Calculations with GFN1-xTB in tblite are used to answer one question: at which biaxial strain in the (0001) plane does TaW3SeS7 (P3m1) reach a strain normal to the plane of 0.494 %, within 0.090 %? Only a fixed set of settings can be run: -3, -1.5, +1.5 and +3 %.

The search begins at −3 %, and this run gives 0.910 %. Here the result is too high. Since a crystal that is stretched in a plane usually gets thinner across it, we can tell where to look rather than guess. The next run uses +1.5 %, and it yields −0.474 %.

A linear estimate from the last two runs puts the target at about −1.6 %. The closest setting we can use is −1.5 %, and it gives 0.458 %. We are now within the tolerance, and the search is complete.